At which share of Zr replaced by Si does the mean nearest-neighbour distance of La4Zr3O12 (R-3) reach 2.0290 Å, within 0.0100 Å? I answer this question with PBEsol calculations in VASP 6.6.1. I can only run the calculation at the following settings: 0, 33.3, 66.7 and 100 %.

I begin at 66.7 %, which gives 1.9583 Å. Since the result lies below the target and one run says nothing about the direction, I add a run at 0 %, which gives 2.1394 Å. A linear estimate based on the last two runs gives about 41 %. Since 33.3 % is the nearest setting available, I run it and find 2.0321 Å. This result lies within the tolerance of the target value, so no further run is needed.